We want to find the pressure at which MgAu2F12 (P-4m2) attains a density of 5.06 g/cm³, to within 0.02 g/cm³. This is done with a series of calculations using r2SCAN+D3(BJ) in VASP. For this question we are restricted to runs at 0, 0.5, 1, 1.5 and 2 GPa.

We begin at 0 GPa, where the calculation yields 4.76 g/cm³. The result up to this point is too low. It is known that pressure raises the density, so the setting has to be shifted accordingly, and with 0.5 GPa the calculation gives 4.86 g/cm³. A linear estimate from the last two runs places the target at roughly 1.50 GPa, so the next run is at the nearest available setting, 1.5 GPa. It gives 5.01 g/cm³. From the last two points, a straight line hits the target at about 1.83 GPa. Running at 2 GPa, as close as the settings allow, yields 5.07 g/cm³. This meets the target of 5.06 g/cm³ within the tolerance, and so the search is finished.